Calculations with PBEsol in VASP were used to find the volume per atom giving TaBi (rock salt) a pressure of -1.2 GPa, within 0.4 GPa. The set of settings was fixed in advance at 22.73, 23.637, 23.677, 24.151 and 24.624 Å³, so runs could be made at these values only.

A first run at 23.677 Å³ gave 0.0 GPa. Because a smaller volume means a higher pressure and the value so far was too high, the setting 24.624 Å³ was tried next. It gave -4.0 GPa. The last two runs, joined by a straight line, met the target near 23.961 Å³. The next run used 24.151 Å³, as near as was available, and gave -2.1 GPa. No setting met the tolerance. The target of -1.2 GPa lay between the results for the neighbouring settings 23.677 Å³ and 24.151 Å³, but neither was close enough. The closer of the two was 24.151 Å³, with -2.1 GPa. A straight line between the two results reached the target at about 23.948 Å³.